# Which biaxial strain in the (0001) plane brings Al2PN (R3m) to the set volume per atom

Goal: find the biaxial strain in the (0001) plane at which the volume per atom of Al2PN (R3m) reaches 15.821 Å³, within 0.070 Å³. Calculations with MACE-MPA-0 in MACE 0.3.16 answer this. The settings open to us are limited to -3, -1.5, 0, +1.5 and +3 %.

At 0 % the result is 15.157 Å³. Current result too low, and stretching a crystal usually gives it more volume, so the search moves to +1.5 %. Result: 15.501 Å³.

Drawing a straight line through the last two results puts the target near +2.9 %. Next run at +3 %, the nearest available, gives 15.853 Å³. The search ends with this run, as the result lies within the tolerance.